Which value of the biaxial strain in the (001) plane gives Li2PtH6 (Fm-3m) the required volume per atom

The task: find the biaxial strain in the (001) plane at which Li2PtH6 (Fm-3m) has a volume per atom of 8.76 Å³, give or take 0.02 Å³. Each trial is an r2SCAN calculation run in the unnamed plane-wave code. Only the settings 0, +1.2, +2.4 and +3.6 % are open to us, so we work with these.

The first run, at 0 %, gives 8.32 Å³. With the result too low, we use a piece of physics: stretching a crystal usually gives it more volume. That puts the next setting at +2.4 %, and the calculation gives 8.60 Å³.

Using a linear estimate through the last two points gives about +3.8 %. The nearest setting is +3.6 %, and there the value is 8.75 Å³. This is within the tolerance. The answer is +3.6 %, with 8.75 Å³, found after three runs.